Among 14 crystals of space group Pm-3, one with a maximum zone-centre phonon frequency without LO shift of 488.7 cm⁻¹, within 20.0 cm⁻¹, is sought. Calculations use MACE-MPA-0 in MACE 0.3.16, one candidate per run.

The candidates and their mean nearest-neighbour distances, from earlier calculations:

```
candidate,mean nearest-neighbour distance (Å)
CaPt6PbO8,2.1394
Ti6AgIr,2.5391
Nb6AlPt,2.6634
V6PdSi,2.4012
Nb6InSi,2.6341
Nb6ZnSn,2.6678
V6PdPt,2.4694
V6NiSi,2.3895
Cr6SiAs,2.2838
RhIrW6,2.5513
SrMgPt6O8,2.1319
Nb6GaIn,2.6643
Ta6SiGe,2.6024
AlPtW6,2.5593
```

Earlier results for crystals of space group Pm-3 mostly pair a larger mean nearest-neighbour distance with a lower maximum zone-centre phonon frequency without LO shift. The next candidate is chosen on that basis. Starting with V6PdPt, the calculated maximum zone-centre phonon frequency without LO shift is 202.9 cm⁻¹. SrMgPt6O8 follows, chosen for its smaller mean nearest-neighbour distance of 2.1319 Å. Result: 509.8 cm⁻¹. A straight-line estimate gives a mean nearest-neighbour distance of about 2.1551 Å. Of the remaining candidates, CaPt6PbO8 at 2.1394 Å is nearest. Result: 497.1 cm⁻¹. That meets the target within the tolerance. This crystal is the one sought, and the search ends here.